### The minimum direct gap of crystals of space group P3m1 that contain nitrogen and the search for a target value

The aim is to find which of 13 crystals of space group P3m1 that contain nitrogen has a minimum direct gap of 1.820 eV, within 0.100 eV. The minimum direct gap is calculated for one candidate at a time with GLLB-SC in GPAW. All structures used here had first been relaxed with PBE. For every candidate, the mean atomic mass is known beforehand, as shown below.

| candidate | mean atomic mass (u) |
|---|---|
| Y2Al3BN6 | 29 |
| MgGeN2 | 31 |
| ScBN2 | 21 |
| YAl5N6 | 26 |
| Al5GaN6 | 24 |
| ScGaN2 | 36 |
| ScAl2Ga3N6 | 33 |
| Al3InN4 | 31 |
| ScAlN2 | 25 |
| ScInPN | 51 |
| Y3Al2BN6 | 35 |
| ZnSiN2 | 30 |
| ScInN2 | 47 |

Earlier results for crystals of space group P3m1 that contain nitrogen show that those with a higher mean atomic mass mostly have a smaller minimum direct gap. This was used to guide the choice of the next candidate.

For the first candidate, Y3Al2BN6, the result is 3.304 eV. The result is above the target, so we choose a crystal with a higher mean atomic mass, namely ScInPN (51 u). It gives 1.740 eV. This is within the tolerance, and the search ended after two runs with this crystal.